The aim is to find, among 13 crystals of space group P-62m, one with an elastic constant C12 of 84 GPa to within 8 GPa. Each candidate is calculated in turn with PBEsol in VASP 6.6.1. For each candidate, the formation energy is known from earlier calculations and is shown below.

```
candidate    formation energy (eV/atom)
Zr3Al3NiCu2                       −0.54
SrAs                              −1.08
ThCs2F6                           −3.61
ZrTiSi                            −0.86
NaSrSb                            −0.84
Ti3Co3Si2Ge                       −0.79
LiRuP                             −0.65
NbPdSi                            −0.70
NaCaP                             −0.80
Cu2Si                             −0.05
Pt5Mo                             −0.19
InPd5                             −0.31
Ru2Si                             −0.33
```

The choice is guided by earlier results for crystals of space group P-62m: where the formation energy is higher, the elastic constant C12 is mostly higher as well.

First, InPd5: the result is 156 GPa. The result exceeds the target. We move to a lower formation energy and take SrAs (−1.08 eV/atom), which yields 33 GPa. A straight line through the last two results puts the target at a formation energy of about −0.76 eV/atom. Of the remaining candidates, Ti3Co3Si2Ge comes nearest (−0.79 eV/atom), and it gives 120 GPa. Linear estimate from the last two results: a formation energy of about −0.91 eV/atom. The nearest remaining candidate, ZrTiSi at −0.86 eV/atom, gives 76 GPa. With this, the crystal that was looked for is found.